## Finding the strain along [0001] under uniaxial stress at which AlInCu2O4 (P-6m2) attains a chosen band gap

Using BLYP+D3(BJ) in SIESTA 5.4.2, I searched for the strain along [0001] under uniaxial stress at which the calculated band gap of AlInCu2O4 (P-6m2) equals 0.717 eV to within 0.010 eV. Before these calculations, I had relaxed all structures with PBEsol. Calculations can be carried out only at the following settings: -1, 0, +1 and +2 %.

The first run, at 0 %, gave 0.641 eV. The result is too low, but one point cannot show the direction of change, so I added a run at +2 %. This gave 0.483 eV. From a linear estimate through the last two points, the target should lie at roughly −1.0 %. I chose −1 % as the nearest available setting, which gave 0.715 eV. With this value inside the tolerance, I stopped the search after three runs in total.